Uniaxial stress of Zn4TeSeS2 (P3m1) as a function of strain along [0001] under uniaxial stress

The strain along [0001] under uniaxial stress at which Zn4TeSeS2 (P3m1) attains a uniaxial stress of -1.08 GPa, within 0.20 GPa, is sought through calculations with Stillinger-Weber in LAMMPS 22 Jul 2025. The computed data cover only the settings -2, -1, +1 and +2 %.

The first run, at +1 %, gives 0.99 GPa.

With the current value too high, the search moves to -2 %, because more stretching needs more tensile stress. This setting gives -2.05 GPa.

By a straight line through the two latest runs, the target lies at about -1.0 %, so -1 % is next, giving -1.02 GPa.

The target of -1.08 GPa is thus met within the tolerance.